# Which biaxial strain in the (001) plane gives NaSb (P4/mmm) the required Fermi velocity

The task is to find the biaxial strain in the (001) plane at which the Fermi velocity of NaSb (P4/mmm) reaches 11.490 ×10⁵ m/s, within 0.040 ×10⁵ m/s. PBEsol calculations in SIESTA provide the answer. We can run calculations only at -1, 0, +1 and +2 %.

At −1 %, the first run yields 11.918 ×10⁵ m/s. The search opens at the extreme end of the range, and the result there is too high. That leaves settings on one side only. We run 0 % next and obtain 11.687 ×10⁵ m/s. A linear estimate from the last two results points to roughly +0.9 %, so the next run goes to +1 %, the closest available setting, and returns 11.478 ×10⁵ m/s. That meets the target of 11.490 ×10⁵ m/s within the tolerance, and the search stops.

The runs described above appear below in chronological order.

| strain (%) | mean Fermi velocity (×10⁵ m/s) |
|---|---|
| −1 | 11.918 |
| 0 | 11.687 |
| 1 | 11.478 |